This entry records a search for the biaxial strain in the (001) plane at which TiAl2 (Cmmm) has an in-plane stress of −3.58 GPa, to within 0.30 GPa. All runs use PBEsol in VASP 6.6.1. It should be recorded that runs were possible at -1.5, -0.75, +0.75 and +1.5 % and at no other settings.

A first calculation was made at +1.5 %. It gave 3.18 GPa. Since the value so far is too high and more stretching needs more tensile stress, the search continued with +0.75 %. This run gave 1.65 GPa. A linear estimate from the last two results places the target near −1.81 %. The run at −1.5 %, the closest setting available, gave −3.65 GPa. The target is thus met within the tolerance, and the search concludes.

All runs mentioned so far are summarised below, in the order they were made.

| strain (%) | in-plane stress (GPa) |
|---|---|
| 1.5 | 3.18 |
| 0.75 | 1.65 |
| −1.5 | −3.65 |